Which of the crystals that contain phosphorus has the wanted band gap

Among 8 crystals that contain phosphorus, one with a band gap of 1.64 eV, within 0.04 eV, is wanted. Calculations with r2SCAN+D3(BJ) in GPAW 26.7.0 treat one candidate at a time. The crystal structures had been relaxed beforehand with a different method, PBE. For each candidate, the mean atomic mass is known in advance, as listed below.

```
candidate           mean atomic mass (u)
Al3AsP2 (Pmn2_1)                   36.30
Na3PS4 (P-42_1c)                   28.52
AlGa3As2P2 (Fmm2)                  55.99
Ga2AsP (P-4m2)                     61.34
CdGePN (P3m1)                      57.51
Ga3InAs3P (Pmm2)                   72.47
Al2Ga4As3P3 (P3m1)                 54.21
GaIn2AsP2 (Imm2)                   72.71
```

Among crystals that contain phosphorus, a higher mean atomic mass has in earlier results mostly gone together with a smaller band gap. The search draws on this tendency.

We begin with GaIn2AsP2, which gives 0.59 eV.

Since the value is too low, the next candidate should have a lower mean atomic mass. For Al2Ga4As3P3 (54.21 u), the result is 1.23 eV.

This is too low, so a crystal with a lower mean atomic mass comes next. It is Al3AsP2, with a mean atomic mass of 36.30 u, and it gives 1.64 eV.

The result falls within the tolerance around the target. This crystal is therefore the one looked for, found after three runs.